Here we have 12 crystals that contain lead, and we want the one whose band gap is 1.692 eV, give or take 0.200 eV. The band gap of each candidate gets calculated with HSE06 in VASP, one after the other. One thing to keep in mind is that the structures were relaxed beforehand with a different method, r2SCAN.

Already known for each candidate is its mean atomic mass, shown below.

```
candidate,structure,mean atomic mass (u)
ZnPb3Se4,Pm-3m,125.4
Sc2TiPbO6,R32,44.1
Ti3SnPb2O9,P4/mmm,54.7
LaTiAlPbO6,F-43m,51.7
Sn2Pb2Se3S,I4/mmm,115.1
BaPbO3,cubic perovskite,78.5
CdPb2Te3,P-3m1,151.6
SrPbO2,P4/mmm,81.7
HgPbSeS,P4/mmm,129.7
CaMg4PbS6O24,P-3,25.6
CdPbSeS,Pmm2,107.7
TiSnPb2O6,P4mm,67.7
```

Because earlier results for crystals that contain lead show a higher mean atomic mass mostly paired with a smaller band gap, the mean atomic mass guides which candidate to try.

We start with HgPbSeS, whose band gap comes out as 0.000 eV.

The result lies below the target. The next candidate therefore has a lower mean atomic mass, namely CdPbSeS at 107.7 u, and gives 1.554 eV.

So this is the crystal we were looking for.